Among 13 crystals of space group F-43m, we look for one with a Debye temperature of 372.12 K, to within 20.00 K. Calculations use PBEsol in VASP 6.6.1, one candidate per run.

For each candidate, the volume per atom from earlier calculations is listed here.

\begin{tabular}{lr}
\hline
candidate & volume per atom (Å³) \\
\hline
RbKAlAgF6 & 14.90 \\
Si5SnN8 & 9.08 \\
InCu4Ag & 13.87 \\
Mg4SiPbO8 & 10.76 \\
Mg4SiGeO8 & 9.74 \\
HfSi5N8 & 9.15 \\
HfTeS & 26.66 \\
ZnCoRuGe & 12.35 \\
ZnIn4CdO8 & 13.36 \\
CsRbKCrF6 & 17.44 \\
Be5Pd & 8.78 \\
Li2AlAg & 15.09 \\
Mg4SiSnO8 & 10.42 \\
\hline
\end{tabular}

Earlier results for crystals of space group F-43m point to a trend. A larger volume per atom mostly comes with a lower Debye temperature, so we pick candidates accordingly.

1. Candidate one: RbKAlAgF6. Result: 263.30 K.
2. That's too low, so next is a crystal with a smaller volume per atom: ZnIn4CdO8, at 13.36 Å³. It gives 384.38 K.

The result is close enough to 372.12 K, so we have found the crystal we were after.